The task is to find, among 15 crystals of space group P4/mmm that contain nitrogen, one with an elastic constant C44 of 20.5 GPa, to within 5.0 GPa. Each candidate is calculated separately with MACE-MPA-0 in MACE. For each candidate, the formation energy is already known from previous calculations:

```
candidate  formation energy (eV/atom)
HfVCN                          -0.943
Fe2Mo2N                        -0.017
VFe3N                          -0.193
NbCrN2                         -0.649
NbCr3N4                        -0.531
ZrVCN                          -1.000
Zr2CN                          -1.375
Ca3AlN3                        -0.829
Ca3GaN3                        -0.739
Sc2PN                          -1.292
GdYN2                          -1.691
YSc2GaN4                       -1.315
ScInN2                         -0.803
TiTaCN                         -1.094
HfTiN2                         -1.780
```

Within crystals of space group P4/mmm that contain nitrogen, the elastic constant C44 has mostly been lower where the formation energy is higher, according to earlier results. This rule, limited to crystals of space group P4/mmm that contain nitrogen, steers the choice of candidates. The first candidate is Ca3GaN3, with an elastic constant C44 of 31.7 GPa. The value is too high. A higher formation energy should help, so NbCrN2 (-0.649 eV/atom) is next. Its result is 22.8 GPa. With this result the search is complete, and this is the crystal that was looked for.